# Biaxial strain in the (010) plane required for a target band gap of Sb2Se3 (Pnma)

The biaxial strain in the (010) plane is sought at which Sb2Se3 (Pnma) has a band gap of 0.994 eV within 0.010 eV. Each run is an r2SCAN+D3(BJ) calculation in the unnamed code. The choice of setting is restricted to -3, -2, -1 and 0 %.

The first run, at 0 %, gives 1.120 eV. Since the first run, at an extreme setting, came out too high, only the settings on one side remain. Setting -2 % follows and gives 0.997 eV. The target 0.994 eV is met within the tolerance, which ends the search after two runs.